## Candidates with a given effective electron mass from crystals of two elements

The target is an effective electron mass of 0.852 mₑ, with a tolerance of 0.030 mₑ, among 9 crystals of two elements. Each candidate is calculated in turn with HLE17 in VASP 6.6.1. For the crystal structures, a prior relaxation with HSE06+D3 was used.

Earlier calculations give the minimum direct gap for every candidate, as listed here.

```
candidate          minimum direct gap (eV)
HfSe2 (CdI2 type)                      1.6
Bi2Te3 (R3m)                           0.7
HgCl (I4/mmm)                          3.3
HgF (I4/mmm)                           2.8
HgI (I4/mmm)                           2.1
GaSe (R3m)                             1.5
Bi2Te3 (R-3m)                          0.8
CO2 (Pa-3)                             8.5
HgBr (I4/mmm)                          2.9
```

Among crystals of two elements, a larger minimum direct gap has mostly gone with a larger effective electron mass in earlier results, and the search uses this as a guide.

A first calculation for GaSe yields an effective electron mass of 0.182 mₑ. Since the value is below the target, a candidate with a larger minimum direct gap is chosen: CO2, at 8.5 eV. Its result is 0.828 mₑ. That makes it the crystal sought, and the search stops after two runs.